## The pressure at which Pd (fcc) attains a prescribed lattice parameter a

This section determines, by calculation with PBEsol in ABINIT 10.8.3, the pressure that gives Pd (fcc) a lattice parameter a of 3.830 Å to within 0.002 Å. At settings other than 0, 2.5, 5 and 7.5 GPa, no runs could be done.

At 0 GPa, the first calculation yields 3.873 Å.

It is known that pressure usually shortens the lattice parameters. With the current value too high, the search therefore moves to 5 GPa, where the result is 3.844 Å.

Drawing a straight line through the two most recent results gives an estimate of about 7.4 GPa. At the nearest available setting, 7.5 GPa, the value is 3.830 Å.

Since this value satisfies the tolerance, the search terminates after three runs.